We search 12 crystals that contain sulfur for a band gap of 2.28 eV, within 0.07 eV. Each candidate needs its own calculation. These use HSE03 in VASP. These calculations start from structures relaxed with PBE. The table below lists the candidates with their known mean atomic mass.

```
candidate   structure  mean atomic mass (u)
Zn2SeS           P3m1                  60.4
MnHgS2           P3m1                  79.9
Li2AlBS4          I-4                  22.5
Mg3CdTe3S        Pmm2                  75.0
CdPbS2           P3m1                  95.9
Na3PSe2S2        Fmm2                  40.3
AsPS4             I-4                  39.0
Ge3SnSe2S2       Imm2                  69.8
Al2CuAgS4         I-4                  44.2
NaLiNb2S6          R3                  40.8
Li3PSe2S2        Fmm2                  34.2
MgCd2Se2S        Imm2                  73.2
```

The choice is guided by earlier results for crystals that contain sulfur. In those, the mean atomic mass and the band gap mostly move in opposite directions. A higher mean atomic mass therefore points to a smaller band gap. We begin with Na3PSe2S2, which gives 2.36 eV. The last result is too high. We therefore try Al2CuAgS4, whose mean atomic mass of 44.2 u is higher. This gives 2.70 eV. Here the rule of thumb does not hold. The result for Al2CuAgS4 went the wrong way. The mean atomic mass is not the only thing that counts. We try further candidates. We are above the target. Next is Zn2SeS, with a higher mean atomic mass of 60.4 u. Its result is 2.31 eV. The tolerance is met. We have found the crystal we were looking for.